Which biaxial strain in the (0001) plane brings the minimum direct gap of Ga5As2P3 (R3m) to 0.81 eV within 0.02 eV? PW91 runs in SIESTA decide it. Geometries come from an earlier relaxation with PBE. The settings are limited to -1.2, 0, +1.2 and +2.4 %.

Start at 0 %, giving 0.95 eV. Too high, and the direction is not yet known, so a second run at -1.2 %: 1.05 eV. The last two points, joined by a straight line, give about +1.7 %. Closest available is +1.2 %, giving 0.82 eV. This is within tolerance, and the search ends after three runs.